Searching crystals of space group P-42m for a target volume per atom

The target is a volume per atom of 12.23 Å³, within 0.70 Å³, and the candidates are 13 crystals of space group P-42m. Calculations with PET-OMAD-S+D3(BJ) in UPET are run for one candidate after another.

For all candidates, the mean atomic mass is available before the search begins. The values are as follows.

```
candidate  mean atomic mass (u)
ScAl2InN4                  33.7
ScAl2BN4                   20.7
AlGa2BP4                   37.6
In2CdSe4                   94.0
Al4SbAs2P                  51.3
Y2GaInN4                   52.3
Ga4SbAs2P                  72.7
ScAl2GaN4                  28.1
Sc2GaInN4                  41.3
In4SbAs2P                  95.2
GaInB2N4                   32.8
AlGaB2P4                   30.3
YScAl2N4                   30.5
```

Earlier results for crystals of space group P-42m show that those with a higher mean atomic mass mostly have a larger volume per atom. The next candidate is chosen with this in mind.

1. The search begins with AlGa2BP4, which gives 17.30 Å³.
2. The result is above the target. The search therefore moves to a crystal with a lower mean atomic mass, ScAl2BN4 (20.7 u), which gives 9.89 Å³.
3. The last two results, joined by a straight line, meet the target at a mean atomic mass of about 26.0 u. Of the remaining crystals, ScAl2GaN4 (28.1 u) is closest. It gives 11.38 Å³.
4. From the last two points, a straight line predicts a mean atomic mass of roughly 32.3 u. The nearest remaining crystal is GaInB2N4, with 32.8 u. It yields 9.03 Å³.
5. Contrary to the rule of thumb, GaInB2N4 lies further from the target than the previous candidate. This shows that the mean atomic mass is not the only factor, and the search goes on. Since the value is too low, a candidate with a higher mean atomic mass is chosen next. This is ScAl2InN4, whose mean atomic mass is 33.7 u, and its result is 12.27 Å³.

This crystal is the one that was looked for, so the search ends here.